This search covers 12 tellurium-doped crystals that contain selenium, and the aim is a gap between filled and empty levels of 2.4 eV within 0.1 eV. Candidates are calculated one by one with r2SCAN in the unnamed plane-wave code.

The table below lists the distance to the site's neighbours for each candidate, taken from earlier calculations.

```
candidate   crystal structure                             defect  mean distance to neighbours (Å)
Bi2SeO2                I4/mmm         Te-doped, cell of 25 atoms                           3.5941
K3NaSe2O8               P-3m1         Te-doped, cell of 42 atoms                           1.8144
Ga4CdSb4Se                R3m         Te-doped, cell of 30 atoms                           2.7652
InCuSe2                 I-42d         Te-doped, cell of 32 atoms                           2.8800
ThSeO                  P4/nmm         Te-doped, cell of 24 atoms                           3.3326
Ga2Se2S                  Imm2         Te-doped, cell of 45 atoms                           2.6127
MgCdSeS                  Pmm2         Te-doped, cell of 32 atoms                           2.7578
MgPSe3                      –  Te-doped, sheet, cell of 40 atoms                           2.4182
GeSe2                   I-42d         Te-doped, cell of 48 atoms                           2.5651
GaCdSbSe                  R3m         Te-doped, cell of 52 atoms                           2.7908
NaCrSe2                  R-3m         Te-doped, cell of 28 atoms                           2.7134
In3AgP2Se2              P-4m2         Te-doped, cell of 32 atoms                           2.8769
```

The choice draws on earlier results for tellurium-doped crystals that contain selenium: those with a larger distance to the site's neighbours mostly show a smaller gap between filled and empty levels. A first calculation, for Te-doped In3AgP2Se2, yields a gap between filled and empty levels of 0.0 eV. The value lies below the target, so the search turns to a smaller distance to the site's neighbours and takes Te-doped K3NaSe2O8, at 1.8144 Å. This gives 4.1 eV. The last two results, joined by a straight line, point to a distance to the site's neighbours near 2.2549 Å. Next is Te-doped MgPSe3, whose distance to the site's neighbours of 2.4182 Å is closest, and it gives 2.4 eV. With this result, the crystal sought has been found.